## Searching crystals of space group I4/mmm for a target elastic constant C11

Task: find which of 12 crystals of space group I4/mmm has an elastic constant C11 of 267.1 GPa within 10.0 GPa, calculating the elastic constant C11 with PET-OMAD-S in UPET for one candidate at a time.

Each candidate's volume per atom, taken from earlier calculations, is listed below.

```
candidate,volume per atom (Å³)
CaRu2P2,15.6
ZnSn4Te5,29.3
V2Sn,15.4
W4Mo3,15.5
YC2,13.5
Ti2MoN3,9.5
CaNi2P2,13.8
SrAg2Ge2,20.8
VSi2,12.5
Hf2Cd,20.9
ZrFe2Si2,13.4
Al3Ag,16.4
```

Guide: for crystals of space group I4/mmm, earlier results show a lower elastic constant C11 mostly where the volume per atom is larger.

Start with Hf2Cd: 162.2 GPa.

Below the target, so a smaller volume per atom is needed: Al3Ag, at 16.4 Å³, gives 121.2 GPa.

The rule of thumb fails for Al3Ag: its result is further from the target. Volume per atom does not settle it, so the search continues. Since the value is too low, we move to a smaller volume per atom and calculate Ti2MoN3 (9.5 Å³), which yields 439.9 GPa.

By a straight line through the last two results, the target lies at a volume per atom of about 13.2 Å³, so ZrFe2Si2 (13.4 Å³) is next: 272.6 GPa.

So this crystal is the one sought.